**Target volume per atom: candidates among crystals that contain barium**

The task is to find a volume per atom of 12.7 Å³, within 0.8 Å³, among 13 crystals that contain barium. Candidates are calculated one at a time using PET-OMat-S+D3(BJ) in UPET. We start from the mean atomic mass of each candidate, already available and shown below.

```json
[
  {"candidate": "BaNa4N2", "structure": "I4_1/amd", "mean atomic mass (u)": 37},
  {"candidate": "BaTa2Nb2O11", "structure": "R-3m", "mean atomic mass (u)": 54},
  {"candidate": "BaMnO3", "structure": "P6_3/mmc", "mean atomic mass (u)": 48},
  {"candidate": "Ba3Zn2As4", "structure": "C2/m", "mean atomic mass (u)": 94},
  {"candidate": "BaSe3", "structure": "C2/m", "mean atomic mass (u)": 94},
  {"candidate": "Ba3BiN", "structure": "P6_3/mmc", "mean atomic mass (u)": 127},
  {"candidate": "Ba2YNbO6", "structure": "Fm-3m", "mean atomic mass (u)": 55},
  {"candidate": "BaLaBiCl8", "structure": "C2", "mean atomic mass (u)": 70},
  {"candidate": "Ba2TiSnO6", "structure": "Fm-3m", "mean atomic mass (u)": 54},
  {"candidate": "BaSrZr2O6", "structure": "Amm2", "mean atomic mass (u)": 50},
  {"candidate": "BaSrTi2O6", "structure": "Amm2", "mean atomic mass (u)": 42},
  {"candidate": "Ba4Bi2O", "structure": "I4/mmm", "mean atomic mass (u)": 140},
  {"candidate": "Ba4ZrHf3S12", "structure": "P-1", "mean atomic mass (u)": 78}
]
```

In earlier results for crystals that contain barium, the mean atomic mass and the volume per atom mostly rose together, with a higher mean atomic mass matching a larger volume per atom. This informs which candidate comes next.

The first result, for BaSrZr2O6, is 14.6 Å³.

This is too high, so the next candidate has a lower mean atomic mass: BaSrTi2O6, with 42 u. It gives 12.5 Å³.

With this, the crystal that was looked for is found.